Calculations with PBE in SIESTA, one candidate at a time, look for an ionisation energy of 7.30 eV within 0.10 eV among 11 films with (010) faces. Before these calculations, all structures were relaxed with PBEsol. The band gap of the candidates, from earlier calculations:

```
candidate        crystal structure              film  band gap (eV)
Si2Ge3Sn(010)                 Imm2  12.1 Å, H-capped           0.72
AlGaAsP(010)                Pmc2_1            20.4 Å           1.04
AlGa4SbAs4(010)                 Cm             6.1 Å           0.17
ZrGeO4(010)                   Cmmm             6.7 Å           1.81
Y2ScInN4(010)                 C2/m             8.4 Å           0.45
Al2SiGeO7(010)                  Cm             7.9 Å           2.80
Zn3CdO4(010)                    Cm             6.6 Å           1.33
SnSiO4(010)                   Cmmm             6.4 Å           1.65
PtI2(010)                   P2_1/c            17.0 Å           0.47
AlIn4Sb2P3(010)                R3m             4.3 Å           1.69
Ga2SiGeO7(010)                  Cm            12.4 Å           2.70
```

Among films with (010) faces, those with a larger band gap have mostly had a higher ionisation energy in earlier results, which guides the search. First candidate: Y2ScInN4(010), 3.13 eV. Since the result falls short, the next pick has a larger band gap: Al2SiGeO7(010) at 2.80 eV, yielding 7.31 eV. Close enough to 7.30 eV, so this is the crystal sought.